I want the band gap of ScCuS2 (P3m1) to come to 0.787 eV, within 0.004 eV, and I search for the strain along [0001] under uniaxial stress that achieves this with PBEsol calculations in VASP 6.6.1. Keep in mind that the calculations cover just -2.4, -1.6, -0.8 and 0 %. Values in between were not computed.

I begin with 0 %, which yields 0.764 eV. Because the first setting was already the last one available in its direction, a value that is too low leaves me with one side to search. I pick −0.8 % and obtain 0.790 eV. This is close enough. The answer is −0.8 %, with 0.790 eV. An interpolation between the runs gives about −0.708 % for exactly 0.787 eV.